Ir (fcc): biaxial strain in the (110) plane for a specified volume per atom

For Ir (fcc), the biaxial strain in the (110) plane giving a volume per atom of 13.6 Å³, within 0.1 Å³, is located through PBEsol calculations in ABINIT 10.8.3. Calculations can be set up at -3, -1.5, 0, +1.5 and +3 % and at no other settings.

Run 1 is at 0 %: 14.1 Å³. The value is too high. Since stretching a crystal usually gives it more volume, the next run uses -3 %, which gives 13.5 Å³. The result lies within the tolerance, and no further runs are needed. Exactly 13.6 Å³ corresponds to roughly -2.50 %, by interpolation between the runs.